We want to know at what biaxial strain in the (010) plane the volume per atom of NiPt3Si2Ge2 (Pm) comes to 15.057 Å³, give or take 0.010 Å³. To find out, we run vdW-DF-cx in SIESTA. You can pick from -0.8, 0, +0.8 and +1.6 %, and no other settings are possible for the runs.

Starting at +1.6 %, we obtain 15.306 Å³. The result so far is too high. Since stretching a crystal usually gives it more volume, the next run uses 0 %, which gives 15.157 Å³. The linear estimate from the last two runs is about −1.07 %. At −0.8 %, the nearest available setting, we get 15.063 Å³. This value is close enough to the target, and we stop after three runs.